### Selection among crystals that contain sulfur by effective hole mass

Calculations with PBE+U in VASP, performed for one candidate at a time, were used to find which of 14 crystals that contain sulfur has an effective hole mass of 0.436 mₑ, within 0.020 mₑ. The band gap of each candidate, known from earlier calculations, is listed in the following table.

| candidate | band gap (eV) |
|---|---|
| Cu4SO (P-43m) | 1.435 |
| BaTiSO2 (P4/mmm) | 0.903 |
| MgPbS2 (P3m1) | 1.242 |
| ZnPbS2 (P3m1) | 0.974 |
| MgPb2SeS2 (P3m1) | 0.567 |
| Zn2SeS (P3m1) | 1.717 |
| ZnPbSeS (P3m1) | 0.933 |
| Li6ZnS4 (P6_3mc) | 3.223 |
| Zn2TeS (R3m) | 0.461 |
| InCuSeS (Cc) | 0.319 |
| Cu2Ag2SO (Cmm2) | 0.758 |
| HgPbS2 (P3m1) | 0.607 |
| Ag4SO (P-43m) | 0.730 |
| CuAg3SO (R3m) | 0.709 |

For crystals that contain sulfur, earlier results indicate that the effective hole mass is mostly larger where the band gap is larger. This served as a guide in the search.

The first candidate, ZnPbSeS, gives an effective hole mass of 0.533 mₑ. Next, MgPb2SeS2 was chosen for its smaller band gap of 0.567 eV, since the previous value was too high. It yields 0.223 mₑ. Following the linear estimate of about 0.818 eV for the band gap, the next candidate was Cu2Ag2SO (0.758 eV), which yields 0.436 mₑ. With this result within the tolerance, the crystal meets the target of 0.436 mₑ, and no further candidates were examined.